It is to be determined at which strain along [11-20] under uniaxial stress the minimum optical phonon frequency of NbN (WC type) is 531.9 cm⁻¹, with a tolerance of 0.5 cm⁻¹. PBEsol calculations in the unnamed code are used for this. Calculations can be carried out only at the following settings: -3, -2, -1 and 0 %.

A first run was made at 0 %, giving 524.6 cm⁻¹.

Since the first run, at an extreme setting, gave a value that was too low, the settings on one side only are left. The next run is made with -1 %, giving 527.2 cm⁻¹.

Drawing a straight line through the last two results gives about -2.8 % for the target. At -3 %, the nearest setting available, 534.3 cm⁻¹ was found.

A linear estimate from the last two runs places the target near -2.3 %. The closest available setting is -2 %, where 532.0 cm⁻¹ was obtained.

The tolerance is met, so the search is ended here.